# Searching films that contain mercury for a target ionisation energy

We want a crystal among 11 films that contain mercury whose ionisation energy is 5.0 eV to within 0.1 eV. Each candidate is calculated separately with PBEsol in VASP. From earlier calculations, the candidates have the following mean nearest-neighbour distances:

| candidate | crystal structure | film | mean nearest-neighbour distance (Å) |
|---|---|---|---|
| HgZnTe2(11-20) | P3m1 | 6.7 Å | 2.6367 |
| HgSe(110) | zinc blende | 17.4 Å | 2.6137 |
| Cd2Hg3Te4Se(100) | Imm2 | 4.6 Å | 2.6868 |
| Mg2Cd2HgS5(11-20) | R3m | 4.1 Å | 2.4080 |
| KHgSb(11-20) | P6_3/mmc | 7.2 Å | 2.9619 |
| ZnHgSe2(11-20) | P3m1 | 4.1 Å | 2.4211 |
| Mg3Hg2SeS4(11-20) | R3m | 6.2 Å | 2.4406 |
| KHgSe(001) | C2/m | 21.7 Å | 2.9257 |
| HgCdTe2(11-20) | R3m | 9.2 Å | 2.7672 |
| CdHgSeS(11-20) | – | 8 Å, Se at the surface | 2.5283 |
| MgHg2Te2S(11-20) | P3m1 | 6.7 Å | 2.5962 |

Among films that contain mercury, a larger mean nearest-neighbour distance has mostly gone with a lower ionisation energy in earlier results, and the search uses this.

The first candidate is Cd2Hg3Te4Se(100), with an ionisation energy of 5.2 eV. This is too high, so the next candidate has a larger mean nearest-neighbour distance: HgCdTe2(11-20), at 2.7672 Å. It gives 5.1 eV. With this result, the crystal fits the target of 5.0 eV, and no further candidates are needed. The search took two runs.